**Search over biaxial strain in the (001) plane for a wanted minimum direct gap of Ga3AlAs4 (Pm)**

At which biaxial strain in the (001) plane does the minimum direct gap of Ga3AlAs4 (Pm) reach 0.434 eV within 0.020 eV? Determined by calculations with BLYP+D3 in SIESTA. Before these calculations, all structures were relaxed with PBEsol. Of all settings, only -2, -1, 0, +1 and +2 % can be used for runs.

At 0 % the value is 0.653 eV. The result is too high, but a single run does not give the direction. At −1 %: 0.721 eV. Wrong way. Run at +2 % on the opposite side gives 0.445 eV. The search is complete after three runs, as this result lies within tolerance.